Screening crystals of space group Cmcm for a target longitudinal speed of sound

Among 12 crystals of space group Cmcm, the one with a longitudinal speed of sound of 2.8 km/s, within 0.2 km/s, was sought by calculating one candidate after another with PBEsol in VASP 6.6.1. Known from earlier work, the volume per atom of each candidate appears in the table below.

```json
[
  {"candidate": "Ag2Se", "volume per atom (Å³)": 21.7},
  {"candidate": "VInO4", "volume per atom (Å³)": 13.6},
  {"candidate": "VGaO4", "volume per atom (Å³)": 11.5},
  {"candidate": "RbAg2I3", "volume per atom (Å³)": 37.2},
  {"candidate": "MgTeO4", "volume per atom (Å³)": 13.3},
  {"candidate": "VAlO4", "volume per atom (Å³)": 10.8},
  {"candidate": "ZrPt", "volume per atom (Å³)": 18.7},
  {"candidate": "NiB", "volume per atom (Å³)": 7.8},
  {"candidate": "NbB", "volume per atom (Å³)": 11.2},
  {"candidate": "Ni2W", "volume per atom (Å³)": 12.0},
  {"candidate": "Na2Li", "volume per atom (Å³)": 30.9},
  {"candidate": "HfPt", "volume per atom (Å³)": 18.2}
]
```

Among crystals of space group Cmcm, a larger volume per atom has mostly gone along with a lower longitudinal speed of sound in earlier results, which served as a guide in this search. Starting with VInO4, the calculation yields 5.4 km/s. Being too high, the result leads to Ag2Se, a candidate with a larger volume per atom of 21.7 Å³. Its calculation gives 2.4 km/s. A linear estimate from the two latest results places the target near a volume per atom of 20.6 Å³, so ZrPt, whose volume per atom of 18.7 Å³ is the closest among those remaining, is next. It gives 4.5 km/s. No untried candidate lies in the range where the search now points. The results so far, read together with the guiding rule, indicate a volume per atom between 18.7 Å³ and 21.7 Å³ for the wanted crystal, and every candidate not yet computed lies outside it. The search therefore concludes here, with Ag2Se at 2.4 km/s as the closest result.